Aim: among 14 crystals of three elements, find one with a formation energy of 1.400 eV/atom, within 0.100 eV/atom. Candidates are calculated one by one with SevenNet-0 in SevenNet 0.13.0.

Known mean atomic mass of the candidates:

| candidate | structure | mean atomic mass (u) |
|---|---|---|
| Ga4P3F3 | Cm | 43 |
| AlCuF4 | R-3m | 28 |
| GaMo4S8 | F-43m | 55 |
| GePb4C3 | P-43m | 117 |
| Co3IrSi4 | R3 | 60 |
| TaNbN2 | P3m1 | 75 |
| HfTi3S8 | P-4m2 | 48 |
| LuAlO3 | Imma | 50 |
| SrPd2Ge2 | I4/mmm | 89 |
| MgZnF4 | I4_1/amd | 28 |
| CoCu2Mo | Amm2 | 70 |
| CoCu2Sn | Cmcm | 76 |
| Hf2TiN3 | I4/mmm | 74 |
| BaReF6 | R-3m | 55 |

Among crystals of three elements, those whose mean atomic mass is higher have mostly shown a higher formation energy in earlier results. The search uses this as a guide. Starting with MgZnF4, the calculated formation energy is −2.752 eV/atom. The result is too low. Next comes SrPd2Ge2, whose mean atomic mass is higher (89 u). It gives −0.729 eV/atom. To go up, the next choice is GePb4C3, whose mean atomic mass of 117 u is higher. It gives 1.375 eV/atom. With this result the search has found its crystal, after three runs.